To find a crystal among 11 crystals of space group P3m1 with a band gap of 1.088 eV (within 0.040 eV), candidates were calculated one after another at the revPBE level using FLEUR MaX-R8.1. Structural relaxation preceded these calculations and was done with PBEsol. The mean atomic mass of each candidate, which was already known, is listed in the following table.

```
candidate     mean atomic mass (u)
W4MoAs4C                    114.30
Fe6Si3Ge2Sn                  56.94
Cd4Te2SeS                   101.98
Mg4TeSe3                     57.72
CaPb2BiAs                   147.68
Cd2SeS                       83.96
Y2Sc3GaN6                    38.87
Co2RhRu                      80.46
TiSiC2                       24.99
Y2Sc3InN6                    42.63
Al2Cu2Ag2Au3                109.75
```

Among crystals of space group P3m1, a higher mean atomic mass has mostly gone with a smaller band gap in earlier results, and the choice of candidates is guided by this. The first candidate is Al2Cu2Ag2Au3, with a calculated band gap of 0.000 eV. With the result below the target, we turned to Y2Sc3InN6, whose mean atomic mass of 42.63 u is lower, and found 0.479 eV. Being too low, this led us to a candidate with a lower mean atomic mass, namely TiSiC2 (24.99 u), for which the calculation gives 1.084 eV. This crystal is therefore the one that was looked for, and the search ends after three runs.